At which biaxial strain in the (001) plane does the minimum direct gap of TiCoSb (half-Heusler) reach 3.17 eV, within 0.01 eV? Calculations with PBE0 in PySCF answer this. All calculations start from crystal structures that PBEsol has already relaxed. Only the settings 0, +0.8, +1.6 and +2.4 % are available for calculation.

Starting at 0 %, we get 3.29 eV.

The search starts at an extreme setting, and the value there is too high. That leaves only one direction to go. Setting +0.8 % comes next and yields 3.23 eV.

A linear estimate from the last two results points to about +1.60 %. We run the closest setting, +1.6 %, and get 3.17 eV.

That meets the target of 3.17 eV within the tolerance, so no further runs are needed.